The task in this entry is to find the biaxial strain in the (0001) plane at which the maximum zone-centre phonon frequency without LO shift of ZnGeN2 (R3m) comes to 778.0 cm⁻¹, with a tolerance of 1.0 cm⁻¹. I use PBEsol in Quantum ESPRESSO. I can only run calculations at the following settings: -1.6, -0.8, 0, +0.8 and +1.6 %.

Beginning with -1.6 %, I get 787.5 cm⁻¹. The first run used a setting at one end of the available range, and its result was too high. Only the settings on one side of it are left, so I run -0.8 % next. It gives 778.7 cm⁻¹. The result 778.7 cm⁻¹ at -0.8 % lies close enough to 778.0 cm⁻¹, and I stop here, having made two runs.